Tuning the minimum direct gap of GaAlAs2 (P3m1) through the biaxial strain in the (0001) plane

To find the biaxial strain in the (0001) plane at which GaAlAs2 (P3m1) attains a minimum direct gap of 1.09 eV, within 0.03 eV, we performed a series of HSE06@PBE calculations with GPAW. The structures entering the calculations were taken from an earlier relaxation with PBEsol. Since runs are possible only at -2, -1, 0, +1 and +2 %, the answer is restricted to these values.

The search started from +1 %, which gives a value of 1.28 eV.

Being too high, this result called for a second run to establish the direction of change. At +2 %, we obtain 1.10 eV.

The result is thus within the tolerance, and the search concluded after two runs in total.